At which strain along [001] under uniaxial stress does the minimum direct gap of Si11Sn (Cm) reach 0.410 eV, within 0.006 eV? Calculations with PBE in VASP answer this. Calculations are available only at the following settings: -2.25, -1.5, -0.75 and 0 %.

The search begins at 0 %, where the result is 0.357 eV. Since the first run already sat at one end of the range of settings and its value was too low, the remaining candidates all lie on one side of it. Of these, -1.5 % comes next, and it gives 0.452 eV. A linear estimate from the last two runs puts the target at about -0.84 %. The nearest setting we can use is -0.75 %, and it gives 0.407 eV. The search therefore ends after three runs, since the result is within the tolerance.